# Search over the pressure for a target volume per atom of Co2Ni2RuSi10 (I4mm)

At which pressure does the volume per atom of Co2Ni2RuSi10 (I4mm) come to 12.364 Å³, within 0.040 Å³? This is determined with PBEsol in VASP. No settings other than 0, 4, 8 and 12 GPa were considered in the runs.

Starting at 0 GPa, a value of 13.095 Å³ is obtained. It is known that pressure lowers the volume per atom. As the current value is too high, 4 GPa is run next and gives 12.822 Å³. A linear estimate from the last two runs places the target at about 10.7 GPa, so the nearest available setting, 12 GPa, is used. It gives 12.355 Å³. The target of 12.364 Å³ is met within the tolerance, and the search is stopped.

Each run described above is listed in the table, in order of execution.

```
pressure (GPa)	volume per atom (Å³)
0	13.095
4	12.822
12	12.355
```